## Finding the biaxial strain in the (100) plane at which In7Au4Bi (Amm2) reaches a target mean nearest-neighbour distance

The mean nearest-neighbour distance of In7Au4Bi (Amm2) depends on the biaxial strain in the (100) plane. Runs with PET-OMat-S in UPET are used to find where it comes to 2.8883 Å, within 0.0020 Å. Runs can only be done at 0, +0.8, +1.6 and +2.4 %. Nothing in between is available.

The search begins at 0 %, with a result of 2.8846 Å. We know that stretching a crystal usually moves its atoms apart. With the value so far too low, the next setting to try is +0.8 %. It gives 2.8926 Å. Settings 0 % and +0.8 % are neighbours, and their results enclose 2.8883 Å. Both miss the tolerance. The best available choice is 0 %, giving 2.8846 Å, while a straight line between the two results crosses the target at about +0.37 %.